**Selecting among crystals of space group C2/m by band gap**

Goal: a band gap of 4.05 eV, within 0.20 eV, among 16 crystals of space group C2/m. Candidates are calculated singly with LDA in CP2K 2026.2. The structures used here come from an earlier relaxation with PBEsol. Known values of the mean atomic mass for the candidates are listed here.

| candidate | mean atomic mass (u) |
|---|---|
| ScAlO3 | 24 |
| NiCu5 | 63 |
| Si | 28 |
| AlGaInN3 | 42 |
| YSc2N3 | 37 |
| Sc2Si2O7 | 23 |
| Y2Al3As2 | 58 |
| Ge5Sn2Se7 | 82 |
| CdPb5Te6 | 160 |
| Pb6Te3Se2S | 151 |
| YScN2 | 40 |
| YAl4N5 | 27 |
| Sc2Al2InN5 | 33 |
| ScAlCu2O4 | 33 |
| Tl2SnPbTe4 | 156 |
| Sc2InN3 | 41 |

The choice of candidate rests on a trend from earlier results for crystals of space group C2/m. Those with a higher mean atomic mass mostly show a smaller band gap. The first candidate is Y2Al3As2, with a band gap of 0.00 eV. Too low, so we move to a lower mean atomic mass. For ScAlO3, with 24 u, the result is 4.06 eV. That meets the tolerance. The search ends here after two runs.